Finding the biaxial strain in the (001) plane that gives GaIn3N4 (Pm) the wanted density

We want to find the biaxial strain in the (001) plane at which GaIn3N4 (Pm) has a density of 6.82 g/cm³, give or take 0.02 g/cm³. To find it, we run PET-OMAD-S in UPET. Runs exist for -2, -1, 0, +1 and +2 %. Those are the only settings we can pick from.

Starting at 0 %, the result is 6.77 g/cm³.

The current value is too low. It is known that stretching a crystal usually lowers its density. Following that, the next setting is -2 %, with a result of 6.93 g/cm³.

If we draw a straight line through the last two runs, it reaches the target at about -0.6 %. The nearest setting we can use is -1 %, and that gives 6.85 g/cm³.

The search stops with no setting found. The two neighbours -1 % and 0 % bracket the target, 6.82 g/cm³, but both results are outside the tolerance. We report -1 % as the closest, at 6.85 g/cm³, and note that a straight line between the two results reaches the target at about -0.6 %.